The task is to find a density of states near the Fermi level of 0.302 states/eV per atom, within 0.010 states/eV per atom, among 9 crystals of space group Pm-3m. Candidates are calculated one at a time using PBE+rVV10L in VASP.

The following table gives the known mean atomic mass for all candidates.

```
candidate  mean atomic mass (u)
Bi                       208.98
ZnNi3N                    51.09
ZrRu3C                    81.29
Mn3RhN                    56.35
CdNi3N                    60.50
InNi3N                    60.98
As                        74.92
Ge                        72.63
Ti3InN4                   39.31
```

In earlier results for crystals of space group Pm-3m, the mean atomic mass and the density of states near the Fermi level mostly moved in opposite directions, with a higher mean atomic mass matching a lower density of states near the Fermi level. This informs which candidate comes next. The first candidate is InNi3N, and its density of states near the Fermi level comes out as 0.380 states/eV per atom. Too high. The next choice is Ge, whose mean atomic mass of 72.63 u is higher, and its result is 0.481 states/eV per atom. Ge did not follow the expected trend: its result lies further from the target. Other factors besides the mean atomic mass matter, and the search continues. Since the value is above the target, we turn to ZrRu3C, with a higher mean atomic mass of 81.29 u. It returns 0.306 states/eV per atom. This crystal falls within the tolerance and is therefore the match. The search took three runs.